Task: find the biaxial strain in the (100) plane at which the density of Zr2TiMoN4 (P2/m) reached 7.337 g/cm³, within 0.020 g/cm³. Calculations were run with r2SCAN in VASP. The runs were limited to -1.5, 0, +1.5 and +3 %. No other settings were possible.

The series began at 0 %, with a result of 7.262 g/cm³. So far the result was too low. It is known that stretching a crystal usually lowers its density. On that basis -1.5 % was chosen next. It gave 7.381 g/cm³. Between the neighbouring settings -1.5 % and 0 % the result crossed the target, 7.337 g/cm³, but neither run landed within the tolerance. Best result: -1.5 %, giving 7.381 g/cm³. A straight-line estimate placed the target near -0.9 %.